For BaAl4 (I4/mmm), we look for the strain along [001] under uniaxial stress giving a transverse strain of -0.466 %, accepting results within 0.050 %. The calculations use PET-OMat-S in UPET 0.3.1. Calculations can be carried out only at -1.5, -0.75, +0.75 and +1.5 %, so any answer is restricted to these settings.

A first calculation at -1.5 % returns 0.559 %.

Because a crystal that is stretched in one direction usually shrinks across it and the current value is too high, the workflow selects -0.75 % as the next setting. It returns 0.290 %.

Drawing a straight line through the two most recent points suggests about +1.36 %. The closest setting that can be used is +1.5 %, yielding -0.452 %.

That is within the tolerance of the target value, and no further runs are needed.